# Picking one of the crystals that contain selenium by its effective electron mass

We go through 8 crystals that contain selenium one at a time, computing the effective electron mass with PBE+D4 in CP2K 2026.2, until one lands within 0.004 mₑ of 0.310 mₑ. The structures come from an earlier relaxation with PBE+D3(BJ), a different method from the one used here. Earlier calculations give the band gap for each candidate, listed in the table below.

```json
[
  {"candidate": "GaInSeS", "structure": "R3m", "band gap (eV)": 0.548},
  {"candidate": "Ga4TeSe3", "structure": "P3m1", "band gap (eV)": 0.408},
  {"candidate": "GaIn3Se3S", "structure": "P3m1", "band gap (eV)": 0.465},
  {"candidate": "Ga3InSe2S2", "structure": "P3m1", "band gap (eV)": 0.932},
  {"candidate": "As4Se3S3", "structure": "Cm", "band gap (eV)": 0.751},
  {"candidate": "Sb2SeSI2", "structure": "Pmn2_1", "band gap (eV)": 1.386},
  {"candidate": "In3Se2S", "structure": "Cm", "band gap (eV)": 0.415},
  {"candidate": "GaIn3Se4", "structure": "Cm", "band gap (eV)": 0.320}
]
```

The choice follows a trend from earlier results: in crystals that contain selenium, the band gap and effective electron mass mostly rise together, so a larger band gap points to a larger effective electron mass.

We start with GaIn3Se3S and get 0.092 mₑ.

The result lies below the target. Next is Ga3InSe2S2, whose band gap is larger (0.932 eV), and it yields 0.138 mₑ.

Since the value is too low, we try Sb2SeSI2, which has a larger band gap (1.386 eV). Result: 0.311 mₑ.

That settles it. This crystal is the one sought, found after three runs.